# A search for a target density of HfTiSi2Ge2 (F222) by adjusting the biaxial strain in the (010) plane

Using PBEsol in CP2K 2026.2, we search for the biaxial strain in the (010) plane that gives HfTiSi2Ge2 (F222) a density of 7.410 g/cm³, within 0.020 g/cm³. The choice is limited to -1.6, -0.8, 0, +0.8 and +1.6 %, because runs were possible only at these settings.

We start at −0.8 %, which gives 7.514 g/cm³. Up to this point the value was too high. It is known that stretching a crystal usually lowers its density, so the search moved to +0.8 % and obtained 7.309 g/cm³.

A linear estimate based on the last two runs points to about +0.01 %. We therefore run at 0 %, the closest available setting, and obtain 7.411 g/cm³. The difference from the target is within the tolerance, and the search was complete after three runs.